## Screening point defects in crystals that contain arsenic for a target change in volume per atom

This search covers 13 point defects in crystals that contain arsenic. It seeks a change in volume per atom of 2.4 % (tolerance 0.2 %) and calculates it with PBE in GPAW for one candidate at a time. Known distance to the site's neighbours of the candidates, from earlier calculations, is listed below.

| candidate | crystal structure | defect | mean distance to neighbours (Å) |
|---|---|---|---|
| AlGa5As6 | C222 | Ge-doped, cell of 24 atoms | 2.54 |
| In3AsP2 | P3m1 | 25% Se | 2.76 |
| Ga2In2AsP3 | Pm | 25% Cd | 2.56 |
| ZnGeAsP | R3m | Al-doped, cell of 28 atoms | 2.43 |
| BeGeAs2 | R3m | Si-doped, cell of 28 atoms | 2.41 |
| In4Sb3As | P-43m | Se-doped, cell of 32 atoms | 2.85 |
| Al3AsPN | P3m1 | 25% Ge | 2.43 |
| Al3InAs3P | R3m | Sb-doped, cell of 48 atoms | 2.64 |
| Al2GaBAs4 | Pm | Ge-doped, cell of 32 atoms | 2.58 |
| In2BAs2P | I-4m2 | Fe-doped, cell of 30 atoms | 2.48 |
| Na2LiGaAs2 | Cmce | Sn-doped, cell of 24 atoms | 2.81 |
| Al3SbAs2 | I-4m2 | S-doped, cell of 30 atoms | 2.47 |
| Nb4AsP3 | C2 | 25% Hf | 2.62 |

Earlier results for point defects in crystals that contain arsenic show that those with a larger distance to the site's neighbours mostly have a larger change in volume per atom. This guides the choice here.

First: Al-doped ZnGeAsP, with a change in volume per atom of 0.6 %. Too low. Next comes Ga2In2AsP3 with 25% Cd, with a larger distance to the site's neighbours of 2.56 Å, giving 2.3 %. That matches the target of 2.4 %, so this is the crystal sought. The search ends after two runs.